Selecting crystals of space group I4/mmm by band gap

We calculate the band gap of 8 crystals of space group I4/mmm one after the other with HSE06 in VASP 6.6.1, until a value lies within 0.2 eV of 5.7 eV. Lattice parameters and atomic positions were fixed at the values from a PBEsol relaxation.

The mean atomic mass of each candidate, known beforehand, is listed here.

```
candidate  mean atomic mass (u)
K2PtH4                       40
Ba2ZnN2                      74
Sn4PbTe5                    132
Sn4PbSe5                    108
Rb2MnF4                      43
Sn4PbS5                      84
Li3ICl2                      36
BaCu2Se2                     84
```

The search draws on a trend seen earlier for crystals of space group I4/mmm: a higher mean atomic mass mostly comes with a smaller band gap.

For BaCu2Se2, the first candidate, the band gap comes out at 1.1 eV. Below target, so the search moves to Li3ICl2, with a lower mean atomic mass (36 u), and obtains 5.7 eV. The search therefore ends: this is the crystal sought.